Adjustment of biaxial strain in the (010) plane to reach a specified volume per atom for Co2NiRuSi8 (C2/m)

The biaxial strain in the (010) plane at which the volume per atom of Co2NiRuSi8 (C2/m) reaches 13.37 Å³, within 0.01 Å³, is determined from PBE calculations performed with VASP 6.6.1. The search was confined to the discrete settings -1, -0.5, 0, +0.5 and +1 %.

An initial run at 0 % yields 13.49 Å³. Because stretching a crystal usually gives it more volume and the current value was too high, -0.5 % was chosen for the next run, giving 13.43 Å³.

Linear estimation based on the last two runs gives a setting of about -1.00 %. The run at -1 %, the closest available, results in 13.36 Å³. The result falls within the tolerance, and the search was terminated at this point.